We look for the biaxial strain in the (0001) plane that brings the volume per atom of Nb4PC2S (P-6m2) to 14.09 Å³, with a tolerance of 0.03 Å³. The calculations use PBE as implemented in the unnamed plane-wave code. We can run calculations at -2.4, -1.2, 0, +1.2 and +2.4 %, and at no other settings.

At 0 %, the starting point, the result is 13.74 Å³. So far the value is too low. Since stretching a crystal usually gives it more volume, the next run moves to the side that this points to, with +1.2 %, and gives 13.92 Å³.

A linear estimate through the two most recent results points to about +2.3 %. At +2.4 %, the nearest setting available, we get 14.10 Å³. That is within the tolerance, so the search stops here.